Finding the share of Ge replaced by Si that gives PdGe (Pnma) a chosen formation energy

I tried to determine the share of Ge replaced by Si at which PdGe (Pnma) reaches a formation energy of -0.6243 eV/atom, allowing a deviation of 0.0060 eV/atom. All runs were done with PBEsol in VASP. I could only run the calculations at 0, 25, 50, 75 and 100 %.

I began with a run at 0 %, which gave -0.5065 eV/atom. The starting setting was already at the limit of the range, and the value was too high, so only one direction was left to search. The run with 25 % gave -0.5326 eV/atom. The last step went the right way but not far enough, so I went further on to 50 %. This gave -0.5528 eV/atom. That step was in the right direction, though not large enough, so I kept going to 75 %. There I got -0.5913 eV/atom. Using the last two runs for a linear estimate, I expected the target at roughly 96 %. At 100 %, the closest setting I had, the result was -0.6257 eV/atom. That is close enough to the target of -0.6243 eV/atom, and the search ended after five runs.

Here are all the runs described above, in the order in which I carried them out.

| share replaced (%) | formation energy (eV/atom) |
|---|---|
| 0 | -0.5065 |
| 25 | -0.5326 |
| 50 | -0.5528 |
| 75 | -0.5913 |
| 100 | -0.6257 |